Which of 11 crystals that contain oxygen has a density of 3.80 g/cm³, within 0.20 g/cm³? We answer this by calculating the density with BEEF-vdW in VASP, one candidate after the other.

Each candidate's mean atomic mass is known in advance. The values are:

\begin{tabular}{lr}
\hline
candidate & mean atomic mass (u) \\
\hline
Al2O3 (R-3c) & 20 \\
Cu2O (Pn-3m) & 48 \\
SnO2 (rutile) & 50 \\
HfO2 (rutile) & 70 \\
MgO2 (Pa-3) & 19 \\
Ca3PbO (Pm-3m) & 69 \\
SnO (P4/nmm) & 67 \\
TiO2 (P4\_2/mnm) & 27 \\
BaO2 (I4/mmm) & 56 \\
CdO (rock salt) & 64 \\
NiO (rock salt) & 37 \\
\hline
\end{tabular}

To choose the next candidate, the workflow relies on earlier results for crystals that contain oxygen: in these, a higher mean atomic mass mostly comes with a higher density. The search begins with BaO2, whose density is 5.29 g/cm³. The result is above the target. We move to a crystal with a lower mean atomic mass, NiO at 37 u, and obtain 6.47 g/cm³. With NiO, the value moved away from the target instead of toward it. The mean atomic mass alone does not decide the outcome, and we continue. Since the value is too high, we pick MgO2, whose mean atomic mass is lower at 19 u. The calculation gives 3.17 g/cm³. Drawing a straight line through the last two results, we expect the target near a mean atomic mass of 22 u. The closest remaining candidate is Al2O3 at 20 u, which gives 3.87 g/cm³. Its result is within the tolerance, so the search stops here with this crystal as the answer.